Finding the biaxial strain in the (001) plane that gives BiTeS (C2/m) a chosen in-plane stress

The question is at which biaxial strain in the (001) plane the in-plane stress of BiTeS (C2/m) reaches −0.72 GPa. A tolerance of 0.10 GPa is allowed. Calculations with PBEsol in VASP 6.6.1 answer it. We can run the calculation at -2, -1, +1 and +2 %, and at no other setting.

The first run is at −2 %. It gives −1.62 GPa. The value so far is too low. We know that more stretching needs more tensile stress. The next setting is therefore −1 %. It gives −0.73 GPa. −0.73 GPa is close enough to −0.72 GPa. The search ends at −1 %, after two runs.